### Finding a target band gap among crystals that contain tin

The question was which of 9 crystals that contain tin had a band gap of 2.274 eV, within 0.090 eV. It was answered by r2SCAN+rVV10 calculations in VASP 6.6.1, one candidate after another. Relaxed structures were taken from prior PBE calculations. The following table lists the mean atomic mass of each candidate, which was known before any calculation.

```
candidate           mean atomic mass (u)
AlSn2 (I4/mmm)                        88
Y2ZnSnS6 (P-6m2)                      55
ZnCdSnO4 (Pmc2_1)                     51
Si3SnO8 (C2/m)                        28
TiSnSe4 (I-4)                         80
WSnS4 (I-4)                           72
SiSn (P-3m1)                          73
HfTi2Ni3Sn3 (Imm2)                    90
K2SnBr6 (Fm-3m)                       75
```

Earlier results for crystals that contain tin showed that those with a higher mean atomic mass mostly had a smaller band gap. This guided the choice of candidates. First, WSnS4 was calculated, giving 0.841 eV. This was too low, so a crystal with a lower mean atomic mass came next: ZnCdSnO4, with a mean atomic mass of 51 u. It gave 0.962 eV. Being too low, this pointed to a crystal with a lower mean atomic mass. The choice was Si3SnO8, with 28 u, and it gave 3.792 eV. No crystal was found. Over three runs, the computed values, together with the search rule, narrowed the expected mean atomic mass to the range from 28 u to 51 u. No untried candidate lay in this range. The closest computed value was 0.962 eV, for ZnCdSnO4.